Tuning the transverse strain of GaInN2 (Cm) by strain along [100] under uniaxial stress

For GaInN2 (Cm), we look for the strain along [100] under uniaxial stress that gives a transverse strain of -0.180 % within 0.040 %, using PET-OMat-S calculations in UPET. The setup permits runs at -1.6, -0.8, +0.8 and +1.6 %. No intermediate or further settings enter the calculation.

At -1.6 %, the first calculation yields 0.414 %. So far the value is too high. We know that a crystal that is stretched in one direction usually shrinks across it. The next run therefore uses +0.8 % and returns -0.206 %. That meets the tolerance, so no further run is needed. The runs bracket -0.180 %, and interpolation places it at approximately +0.699 %.